Ge8Se5S3 (C2/m): pressure required for a specified lattice parameter b

For Ge8Se5S3 (C2/m), the pressure is varied until the lattice parameter b reaches 7.90 Å within 0.01 Å. All runs use PET-OMat-S in UPET. Only the settings 0, 0.5, 1 and 1.5 GPa are supported for runs.

At 1 GPa, the first run yields 7.85 Å. The result is too low, and because pressure usually shortens the lattice parameters, the search moves to 0.5 GPa. This run gives 7.87 Å. A straight line through the last two runs reaches the target at about -0.25 GPa. The nearest available setting is 0 GPa, which gives 7.90 Å. The target of 7.90 Å is met within the tolerance after three runs.